**Search over biaxial strain in the (001) plane for a target strain normal to the plane in SiGeSn2O8 (Pm)**

This section follows a search for the biaxial strain in the (001) plane that brings the strain normal to the plane of SiGeSn2O8 (Pm) to 1.86 %, with a tolerance of 0.30 %, based on SevenNet-l3i5 runs in SevenNet. Runs are available at -3, -1.5, +1.5 and +3 % and at no other settings, which means the setting in question can only be one of these.

The initial run is made at −3 % and gives 3.35 %. It is known that a crystal that is stretched in a plane usually gets thinner across it. With the current value too high, this pointed the search toward +1.5 %, and the run there gave −1.69 %. A linear estimate from the last two results places the target near −1.7 %. The closest setting available is −1.5 %, where the value is 1.69 %. This lies within the tolerance, so the search ends here after three runs.